At which biaxial strain in the (001) plane does the volume per atom of RuSi (CsCl type) come to 12.46 Å³, within 0.03 Å³? Runs with PBE in VASP were made to find out. No runs were possible between or beyond the listed settings, which were -1, 0, +1 and +2 %.

The first run, at +2 %, gave 13.03 Å³. Because stretching a crystal usually gives it more volume and the value so far was too high, the setting +1 % was tried next. It gave 12.84 Å³. A linear estimate from the last two runs put the target at about −1.0 %. The run was made at −1 %, the nearest available, and gave 12.48 Å³. This was within the tolerance, and the search ended after three runs.